# Volume per atom of Ti2Si3C5 (P3m1) as a function of pressure

For Ti2Si3C5 (P3m1), the pressure that gives a volume per atom of 10.801 Å³ within 0.050 Å³ is determined with PBEsol, using Quantum ESPRESSO. Calculations can be carried out at 0, 5, 10 and 20 GPa and at no other settings.

The initial calculation is performed at 0 GPa and yields 11.307 Å³.
The value obtained so far is too high. Since pressure lowers the volume per atom, 10 GPa was run next, and 10.795 Å³ was obtained.
The result is close enough to 10.801 Å³, so the search is ended. In total, two runs were made.